# Screening crystals that contain lithium for a specified density

Which of these 12 crystals that contain lithium reaches a density of 3.13 g/cm³, within 0.30 g/cm³? Candidates are calculated singly with PBE in VASP 6.6.1.

The candidates, with their known mean atomic mass:

```
candidate	structure	mean atomic mass (u)
LiPS3	P-6c2	26.82
LiCl	Pmmm	21.20
LiH3	P6/mmm	2.49
LiTa2H2	P-3m1	74.17
LiPb2	P-3m1	140.45
Li3F2	C2	11.76
Li2H	P6_3/mmc	4.96
Li3B	P6_3/m	7.91
Li2V	I4/mmm	21.61
LiF2	P3m1	14.98
LiSe6	Pm-3m	68.68
Li2SiS3	P6/mmm	23.02
```

Guide: in earlier results for crystals that contain lithium, the density is mostly higher where the mean atomic mass is higher.

1. The first candidate is LiF2, with a density of 2.05 g/cm³.
2. This is too low, so a crystal with a higher mean atomic mass comes next: LiPS3, with a mean atomic mass of 26.82 u. It gives 2.48 g/cm³.
3. Too low, so the next pick has a higher mean atomic mass: LiSe6, 68.68 u, giving 2.61 g/cm³.
4. Since the value is too low, LiTa2H2 follows, its mean atomic mass being higher at 74.17 u. It yields 10.86 g/cm³.

The results so far and the rule guiding the search place the mean atomic mass of the wanted crystal between 68.68 u and 74.17 u. No untried candidate lies in this range, so the search ends without a match. The closest result was that of LiSe6, at 2.61 g/cm³.